Calculations in VASP 6.6.1 with r2SCAN are used here. They should find the biaxial strain in the (0001) plane at which HfSiC2 (R3m) reaches an in-plane stress of -4.12 GPa, within 0.80 GPa. The choice of settings is fixed. Calculations can be done at -2.4, -1.2, +1.2 and +2.4 %, and at no other values.

We start at +1.2 %. The result is 3.98 GPa. We know that more stretching needs more tensile stress. The current value is too high. This points to -2.4 % as the next setting. The result is -9.25 GPa.

The linear estimate from the last two runs is -1.0 %. Nearest to that is -1.2 %, which gives -4.38 GPa. This is within the tolerance. The search ends.